Sifting through crystals of space group I-42m for a given minimum direct gap

There are 9 crystals of space group I-42m to choose from, and the target is a minimum direct gap of 3.30 eV, within 0.10 eV. Each candidate gets its own LAK calculation in VASP. Structural relaxation was done beforehand, with r2SCAN.

Each candidate comes with a known mean atomic mass, shown in the following table.

```
candidate	mean atomic mass (u)
BaTiAl2O6	34
ZrHf3O8	63
GaIn3S4	68
Zn2AgBO4	39
CdCu2SnSe4	84
LaAl2BiO6	50
GaInAg2S4	66
ZnCu2GeSe4	73
SrZrAl2O6	33
```

For crystals of space group I-42m, earlier calculations suggest that the minimum direct gap is mostly smaller when the mean atomic mass is higher. The choice of candidates follows that trend.

The search starts with GaIn3S4, which gives 0.64 eV.

Since the value is below the target, BaTiAl2O6 follows, its mean atomic mass of 34 u being lower. It returns 2.15 eV.

Below the target, then. Next in line is SrZrAl2O6, chosen for its lower mean atomic mass of 33 u, and it gives 3.32 eV.

This is the crystal the search was looking for, found after three runs.